Which of 11 crystals that contain lead has a band gap of 2.779 eV, within 0.100 eV? We calculate the band gap with HSEsol in VASP 6.6.1, one candidate after another. The calculations start from crystal structures relaxed with PBEsol.

For all candidates, the mean atomic mass is known in advance, as the following table shows.

```
candidate             mean atomic mass (u)
Cs4SnPbCl12 (P4/mmm)                 71.28
BaTiPbO4 (I4mm)                      65.20
TiSnPb2O6 (Amm2)                     67.70
Ba3PbO (Pm-3m)                      127.04
SrZr2PbO6 (Amm2)                     57.33
SnPb4Se5 (I4/mmm)                   134.24
Pb3SeS2 (Immm)                      127.45
MgFePbH6 (F-43m)                     32.60
Pb2SeS (R-3m)                       131.36
SnPbTeSe (R3m)                      133.12
PbTiO3 (Amm2)                        60.61
```

The choice follows a trend from earlier results for crystals that contain lead: where the mean atomic mass is higher, the band gap is mostly smaller. Our first calculation, for Pb2SeS, gives a band gap of 0.629 eV. The result is too low. A lower mean atomic mass points to Cs4SnPbCl12, with 71.28 u, and the calculation gives 2.783 eV. This crystal is the one the search looks for, so it ends here.